Search for the share of Y replaced by Ti that brings the mean nearest-neighbour distance of Y3AlN4 (P-43m) to 2.04 Å, within 0.01 Å. The values are calculated with PET-MAD-S 1.6 in UPET 0.3.1. Runs can be made only at 0, 33.3, 66.7 and 100 %. Settings in between cannot be run.

Start at 0 %. Result: 2.08 Å. A value that is too high at an end setting leaves one direction open. The search takes that direction. 66.7 % gives 1.98 Å. Draw a straight line through the last two results. It meets the target at roughly 27 %. Next run: 33.3 %, giving 2.04 Å. The tolerance is met. The search stops here.